Here I look among 9 films that contain chlorine for one with an electron affinity of 4.5 eV within 0.1 eV, calculating each candidate in turn with PBE in Quantum ESPRESSO. Before these calculations, I relaxed the crystal structures with PBEsol. From earlier calculations, the candidates have the following band gaps.

```
candidate	crystal structure	film	band gap (eV)
Na2HCl(11-20)	–	7 Å, Cl at the surface	3.3
Na4H2BrCl(11-20)	–	7 Å, Br at the surface	3.3
LiAgCl2(10-10)	R-3m	6.5 Å	1.4
Sr4H7Cl(001)	–	14 Å, Cl at the surface	3.3
Si3Cl(111)	–	9 Å, H-capped, Cl at the surface	0.9
LiCl(001)	rock salt	12.8 Å	5.9
CsCl(001)	rock salt	3.5 Å	4.4
Cu2BrCl(010)	Pmc2_1	19.9 Å	0.9
NaCl(001)	rock salt	5.6 Å	5.1
```

In earlier results for films that contain chlorine, the electron affinity is mostly smaller when the band gap is larger. This tells me which candidate to try.

I start with Na4H2BrCl(11-20), whose electron affinity comes out as 1.7 eV. Since that falls short, I pick Si3Cl(111), with the smaller band gap of 0.9 eV. Its result is 4.8 eV. The result is above the target. Next I try LiAgCl2(10-10), whose band gap is larger (1.4 eV), and obtain 4.5 eV. This crystal meets the requirement, and the search ends.